Which of the 17 crystals of space group P4_2/mnm reaches a band gap of 2.031 eV, within 0.200 eV? To answer this, HSE06 calculations in VASP are run for one candidate at a time. The crystal structures had been relaxed with r2SCAN before these calculations.

The following table gives the mean atomic mass of each candidate, which is already known.

| candidate | mean atomic mass (u) |
|---|---|
| BiO2 | 80.33 |
| CdSe | 95.69 |
| GaSb | 95.74 |
| Ta2NiO6 | 57.40 |
| Tl3Fe | 167.25 |
| MgS | 28.18 |
| GaP | 50.35 |
| TiO2 | 26.62 |
| Ta2ZnO6 | 58.14 |
| Ga3Ru | 77.56 |
| AlAs | 50.95 |
| AlP | 28.98 |
| InP | 72.90 |
| In3Fe | 100.08 |
| Ta2CoO6 | 57.43 |
| MgBi2O6 | 59.81 |
| NiF2 | 32.23 |

Guiding the choice is a trend seen in earlier results for crystals of space group P4_2/mnm, where a higher mean atomic mass mostly goes with a smaller band gap. The first candidate is MgBi2O6, with a band gap of 0.998 eV. With the result too low, NiF2 is chosen for its lower mean atomic mass of 32.23 u. It yields 5.992 eV. A straight line through the last two results puts the target at a mean atomic mass of about 54.11 u. Of those left, AlAs comes nearest (50.95 u), and it gives 2.069 eV. Its value matches the target of 2.031 eV within the tolerance, so the search ends here.